## Lattice parameter a of Al3Cu3Ir2 (P-6m2) as a function of pressure

The target is a lattice parameter a of 4.1413 Å for Al3Cu3Ir2 (P-6m2), with a tolerance of 0.0030 Å. The setting varied is pressure, and each point is calculated with PET-OMAD-S in UPET 0.3.1. Calculations are available only at 0, 2, 4 and 6 GPa.

The first run, at 0 GPa, gives 4.1659 Å. Because pressure usually shortens the lattice parameters, a value that is too high points to 2 GPa as the next setting. That run gives 4.1501 Å. The last two runs, joined by a straight line, point to about 3.1 GPa. At 4 GPa, the nearest setting available, the result is 4.1355 Å. Between the neighbouring settings 2 GPa and 4 GPa, the result crosses 4.1413 Å, but neither setting lands within the tolerance. The nearest result is 4.1355 Å, at 4 GPa. Interpolating linearly between the two gives about 3.2 GPa for the target.